For TaNbO5 (Pm), which pressure brings the density to 7.294 g/cm³, within 0.050 g/cm³? Each trial is an LDA calculation in Quantum ESPRESSO 7.5. The available settings are 0, 4, 8 and 12 GPa. There are no runs at any other setting.

Starting point: 4 GPa, which gives 6.396 g/cm³. Current value: too low. The physics says that pressure raises the density, so the next setting is 8 GPa, and it yields 7.026 g/cm³. Same direction, one step further: 12 GPa, with 7.296 g/cm³. That meets the target of 7.294 g/cm³ within the tolerance, which ends the search.

For reference, the runs just described, in the order they were carried out:

```
pressure (GPa)  density (g/cm³)
4                         6.396
8                         7.026
12                        7.296
```